**Adjusting the biaxial strain in the (100) plane to set the minimum direct gap of GaAlN2 (Cm)**

Using HSE06@PBE in GPAW, we look for the biaxial strain in the (100) plane that gives GaAlN2 (Cm) a minimum direct gap of 4.287 eV, within 0.008 eV. Before these calculations were made, the structures were relaxed with PBE, a different method. Only a discrete set of settings can be examined here, namely -3.6, -2.4, -1.2 and 0 %.

Starting at 0 %, we find 4.034 eV. The first run used a setting at one end of the available range, and its value came out too low. Only the settings on one side of it therefore remain, and the next is −1.2 %, which gives 4.222 eV.

We moved the right way, though not far enough, and so continue to −2.4 %, which yields 4.284 eV. The target of 4.287 eV is thus met within the tolerance, and the search ends.

It is useful to see the whole sequence at once, and the table below gives each run in the order in which it was made.

| strain (%) | minimum direct gap (eV) |
|---|---|
| 0 | 4.034 |
| −1.2 | 4.222 |
| −2.4 | 4.284 |